Goal: which of 14 crystals that contain nitrogen has a density of 2.9 g/cm³, within 0.2 g/cm³? Density calculated one candidate at a time, with rev-vdW-DF2 in VASP. Candidates and their mean atomic mass, known in advance:

\begin{tabular}{lrr}
\hline
candidate & structure & mean atomic mass (u) \\
\hline
Ga2B2PN3 & P-6m2 & 29.26 \\
VPbAsN & P3m1 & 86.77 \\
GaInN2 & P-62m & 53.14 \\
InB5P3N3 & P-6m2 & 25.32 \\
Hf3Si3N8 & R-3m & 52.27 \\
GaBN2 & Aem2 & 27.14 \\
Zr4C3N & Pm-3m & 51.87 \\
Pd2NCl & P-6m2 & 65.57 \\
B2SbN3 & R-3c & 30.90 \\
B2PN & Cmm2 & 16.65 \\
Al2Ga3As2N3 & R3m & 45.50 \\
Al3InB2N6 & Cm & 25.12 \\
B3PN2 & C2/m & 15.24 \\
AlPN2 & P3m1 & 21.49 \\
\hline
\end{tabular}

We pick using a trend seen before in crystals that contain nitrogen. Those with a higher mean atomic mass mostly have a higher density. The trend is not assumed beyond crystals that contain nitrogen.

Began with Hf3Si3N8, which gives 8.0 g/cm³. Over target, so lower mean atomic mass next. Candidate B2PN, mean atomic mass 16.65 u. Result: 2.2 g/cm³. From the last two results, a straight line points to a mean atomic mass of about 20.95 u. Ran AlPN2 (21.49 u): 2.8 g/cm³. This is the crystal we were looking for. The search ends.